## Finding a crystal with a wanted maximum gap near the Fermi level among point defects in crystals that contain tin

Here we look for a crystal with a maximum gap near the Fermi level of 1.827 eV, within 0.060 eV, among 11 point defects in crystals that contain tin. One candidate at a time is calculated with r2SCAN using the unnamed plane-wave code. Before we start, let's look at the distance to the site's neighbours of each candidate, as found in earlier calculations.

```json
[
  {"candidate": "ZrPdSn", "crystal structure": "half-Heusler", "defect": "Al-doped, cell of 24 atoms", "mean distance to neighbours (Å)": 2.6923},
  {"candidate": "ScAuSn", "crystal structure": "half-Heusler", "defect": "6.25% Y", "mean distance to neighbours (Å)": 2.8794},
  {"candidate": "SnP2O7", "crystal structure": "P-1", "defect": "N-doped, cell of 40 atoms", "mean distance to neighbours (Å)": 1.6109},
  {"candidate": "BeAg2SnS4", "crystal structure": "I-4", "defect": "In-doped, cell of 32 atoms", "mean distance to neighbours (Å)": 2.4640},
  {"candidate": "ZnSnP2", "crystal structure": "I-42d", "defect": "Pd-doped, cell of 32 atoms", "mean distance to neighbours (Å)": 2.3401},
  {"candidate": "Sn2Pb4Te5Se", "crystal structure": "P3m1", "defect": "Au-doped, cell of 36 atoms", "mean distance to neighbours (Å)": 3.1306},
  {"candidate": "Cd2Sn2AsP3", "crystal structure": "C2", "defect": "8.33% Se", "mean distance to neighbours (Å)": 2.7264},
  {"candidate": "BaSnO3", "crystal structure": "cubic perovskite", "defect": "Fe-doped, cell of 40 atoms", "mean distance to neighbours (Å)": 1.9999},
  {"candidate": "SnPbTeS", "crystal structure": "R3m", "defect": "Al-doped, cell of 28 atoms", "mean distance to neighbours (Å)": 2.3888},
  {"candidate": "GeSn3O8", "crystal structure": "C2/m", "defect": "In-doped, cell of 48 atoms", "mean distance to neighbours (Å)": 2.1289},
  {"candidate": "SnS2", "crystal structure": "Fd-3m", "defect": "Ru-doped, cell of 24 atoms", "mean distance to neighbours (Å)": 2.4022}
]
```

Since earlier results for point defects in crystals that contain tin show that a larger distance to the site's neighbours mostly comes with a smaller maximum gap near the Fermi level, the distance to the site's neighbours gives us a hint about where to look.

We begin with In-doped BeAg2SnS4. Its calculated maximum gap near the Fermi level is 1.437 eV. This is too low, so a crystal with a smaller distance to the site's neighbours is taken next: In-doped GeSn3O8, with 2.1289 Å. It gives 1.831 eV. That value is close enough to the target of 1.827 eV, and this crystal is the one the search was after. It took two runs.